### The change in volume per atom of WMoN (R3m) as a function of pressure

The question for WMoN (R3m) is which pressure puts its change in volume per atom at -1.194 %, allowing 0.060 % either way. We find out with AM05 calculations in SIESTA. The settings available for the runs were 1.5, 3, 4.5 and 6 GPa, and no others.

At 1.5 GPa, the first calculation gives -0.410 %.

Because the starting setting was already at the edge of the range, a result that is too high leaves the search with only one direction to move in. Trying 3 GPa next gives -0.819 %.

The straight line through the last two points meets the target at roughly 4.4 GPa. At 4.5 GPa, the closest available setting, the result is -1.214 %.

With this result inside the tolerance, we can stop the search.